The question was at which biaxial strain in the (0001) plane the density of VMoN2 (P-6m2) comes to 7.97 g/cm³, within 0.02 g/cm³. I answered it by calculations with LDA in SIESTA. Please keep in mind that the runs are restricted to -1, 0, +1 and +2 %.

The calculation at -1 %, the first of the series, gave 8.16 g/cm³. It is known that stretching a crystal usually lowers its density. As the value was too high, the next run used 0 %, and the result was 8.04 g/cm³.

On a straight line through the two latest runs, the target falls at about +0.6 %. The run at +1 %, the closest available, gave 7.93 g/cm³. The target of 7.97 g/cm³ falls between the results for the neighbouring settings 0 % and +1 %. Since neither result is within the tolerance, no setting qualifies. The best available is +1 %, with 7.93 g/cm³, and a linear estimate between the two results gives about +0.6 %.